### Candidates among crystals that contain gallium for a chosen band gap

Which of 11 crystals that contain gallium has a band gap of 0.7 eV, to within 0.1 eV? Each candidate is calculated in turn with PBEsol in GPAW. Structural relaxation was carried out separately, with PBE, before these values were calculated. Known values of mean atomic mass for the candidates are as follows.

```
candidate   structure  mean atomic mass (u)
Zn3GaPt3Sn       Amm2                121.23
Ga3InN4          P3m1                 47.50
ScAl2GaN4        P4mm                 28.08
YGaIn2O6           R3                 48.43
GaInSbP           R3m                 84.32
Sc3GaO6            Cm                 30.06
ScGa2B3As6       P3m1                 55.53
Ga6AsP5          Pmm2                 54.01
AlGa2As3           Cm                 65.20
GaInN2             Pm                 53.14
Ga4B3P7            Cm                 37.72
```

For crystals that contain gallium, previous results suggest that the band gap is mostly smaller when the mean atomic mass is higher, and the candidates are chosen with this in mind.

Starting with Sc3GaO6, the result is 3.6 eV. The value is above the target. The next candidate has a higher mean atomic mass: GaInSbP, at 84.32 u, which gives 0.0 eV. A linear estimate from the last two results points to a mean atomic mass of roughly 73.77 u. The closest remaining candidate is AlGa2As3, at 65.20 u, which gives 0.5 eV. A straight line through the last two results puts the target at a mean atomic mass of about 57.55 u. Of the candidates left, ScGa2B3As6 comes nearest (55.53 u), and it gives 0.0 eV. Contrary to the rule of thumb, ScGa2B3As6 takes the value further from the target. Evidently the mean atomic mass is not the only factor. As the result is too low, the search moves to a lower mean atomic mass, choosing Ga4B3P7 (37.72 u). This gives 0.6 eV. That matches the target of 0.7 eV, and the search stops after five runs.